At which biaxial strain in the (100) plane does the band gap of B2SbAs (P-4m2) reach 0.840 eV, within 0.010 eV? I answer this with MS2 calculations in VASP 6.6.1. The geometries used here had been relaxed with PBEsol in advance. Runs were possible only at 0, +1, +2 and +3 %, so the answer is limited to these settings.

I start at 0 %, which gives 1.051 eV.

At the extreme setting used first, the computed value is too high. The remaining settings lie on a single side, and +2 % is taken next. It gives 0.902 eV.

A straight line through the last two runs reaches the target at about +2.8 %. The nearest available setting is +3 %, which gives 0.840 eV.

This falls within the tolerance, so I ended the search.